Calculations in VASP 6.6.1 with r2SCAN are used here. They should find the pressure at which Ni2Ge (P6_3/mmc) reaches a change in volume per atom of -5.51 %, within 0.40 %. The choice of settings is fixed. Calculations can be done at 5, 10, 15 and 20 GPa, and at no other values.

Run one is at 5 GPa. It yields -2.38 %. At the end of the range, the first run gave a value that is too high. That leaves settings on one side only. Next is 10 GPa, which gives -4.46 %. Still short of the target. Going further, to 20 GPa, gives -7.99 %. By a straight line through the last two points, the target lies at about 13.0 GPa. The run at 15 GPa, the nearest setting, gives -6.32 %. Between 10 GPa and 15 GPa lies the target, -5.51 %. These two settings are neighbours. Yet neither result is within the tolerance. The nearer one is 15 GPa, giving -6.32 %. Drawing a straight line between them, the target is reached at about 12.8 GPa.